**CdTe (P3_121): the thickness of a film with (10-10) faces required for a given surface energy**

For CdTe (P3_121), the thickness of a film with (10-10) faces was sought at which the surface energy equals 0.40 J/m², within 0.02 J/m². The answer was obtained from PBEsol calculations in the unnamed code. Runs can only be carried out at the following settings: 5.2, 9.1, 13.1 and 17 Å.

The search was started at 17 Å, where 0.48 J/m² was obtained. Since the first run already used an extreme setting and its value came out too high, the search could only continue in one direction. The next run was made at 13.1 Å, which gave 0.47 J/m². The last step went the right way but not far enough, so 5.2 Å, further on, was run next. It gave 0.16 J/m². Between 5.2 Å and 13.1 Å the target is passed, so the next run was placed at 9.1 Å, which gave 0.40 J/m². This lies within the tolerance, and the search was stopped after four runs.

All runs described above are listed below in the order in which they were made.

```json
[
  {"thickness (Å)": 17, "surface energy (J/m²)": 0.48},
  {"thickness (Å)": 13.1, "surface energy (J/m²)": 0.47},
  {"thickness (Å)": 5.2, "surface energy (J/m²)": 0.16},
  {"thickness (Å)": 9.1, "surface energy (J/m²)": 0.40}
]
```